Searching sheets that contain selenium for a target minimum direct gap

The question is which of 11 sheets that contain selenium has a minimum direct gap of 0.7 eV, within 0.1 eV. We calculate the minimum direct gap for one candidate at a time, with LDA in SIESTA.

The following table gives, for each candidate, the mean nearest-neighbour distance as found in earlier calculations.

```json
[
  {"candidate": "Al2SeS", "form": "single layer", "mean nearest-neighbour distance (Å)": 2.3748},
  {"candidate": "In2SeS", "form": "3 layers", "mean nearest-neighbour distance (Å)": 2.5823},
  {"candidate": "WSeS", "form": "2 layers", "mean nearest-neighbour distance (Å)": 2.4362},
  {"candidate": "As2Se3", "form": "2 layers", "mean nearest-neighbour distance (Å)": 2.6709},
  {"candidate": "HfSe2", "form": "4 layers", "mean nearest-neighbour distance (Å)": 2.6401},
  {"candidate": "Sn2SeS", "form": "2 layers", "mean nearest-neighbour distance (Å)": 2.6610},
  {"candidate": "Bi2Te2Se", "form": "2 layers", "mean nearest-neighbour distance (Å)": 3.0423},
  {"candidate": "Ga2TeSe", "form": "turned 180°, Te over Ga", "mean nearest-neighbour distance (Å)": 2.4901},
  {"candidate": "TiSnSe4", "form": "single layer", "mean nearest-neighbour distance (Å)": 2.5797},
  {"candidate": "GaInTeSe", "form": "single layer", "mean nearest-neighbour distance (Å)": 2.5968},
  {"candidate": "WMoSe4", "form": "4 layers", "mean nearest-neighbour distance (Å)": 2.5292}
]
```

Earlier results for sheets that contain selenium show that those with a larger mean nearest-neighbour distance mostly have a smaller minimum direct gap. This guides the choice of the next candidate. For As2Se3, the first candidate, the minimum direct gap is 0.5 eV. Since we are below the target, we move to a smaller mean nearest-neighbour distance. GaInTeSe, at 2.5968 Å, gives 1.2 eV. Linear estimate from the last two points: a mean nearest-neighbour distance of about 2.6497 Å. The closest remaining candidate is HfSe2, at 2.6401 Å, and it yields 1.3 eV. Against expectation, the value for HfSe2 moved away from the target. We keep in mind that the mean nearest-neighbour distance is only a rough guide and carry on. Since we are above the target, we move to a larger mean nearest-neighbour distance. Sn2SeS, at 2.6610 Å, gives 0.7 eV. That meets the target of 0.7 eV, so the search stops with this crystal.